A target Fermi velocity among crystals that contain nitrogen

Target: a Fermi velocity of 6.448 ×10⁵ m/s, within 0.100 ×10⁵ m/s, among 11 crystals that contain nitrogen. Each candidate is calculated with PBE+D3(BJ) in Quantum ESPRESSO 7.5, one after the other.

For each candidate, the mean nearest-neighbour distance is already known from earlier calculations:

```
candidate  structure  mean nearest-neighbour distance (Å)
In2PN          P-6m2                               2.3247
Ca2N            R-3m                               2.4082
Al2PN           R-3m                               2.2113
InN          WC type                               2.3659
AgS2N           Imm2                               1.7830
InBSbN            Cm                               1.7941
AlPN2          P-6m2                               1.8167
InPN2           P3m1                               1.8128
B2SbN           Cmm2                               1.6309
AgSe2N          Imm2                               1.9028
AlAsPN         P-6m2                               2.1678
```

Earlier results for crystals that contain nitrogen show that those with a larger mean nearest-neighbour distance mostly have a lower Fermi velocity. The search uses this to choose the next candidate.

1. For AlAsPN, the first candidate, the result is 3.894 ×10⁵ m/s.
2. With the value too low, AgS2N follows, with a smaller mean nearest-neighbour distance of 1.7830 Å. It yields 4.846 ×10⁵ m/s.
3. The result is too low, so the next candidate has a smaller mean nearest-neighbour distance: B2SbN, with 1.6309 Å. It gives 6.495 ×10⁵ m/s.

With this value inside the tolerance, the crystal is the one sought, and the workflow finishes after three runs.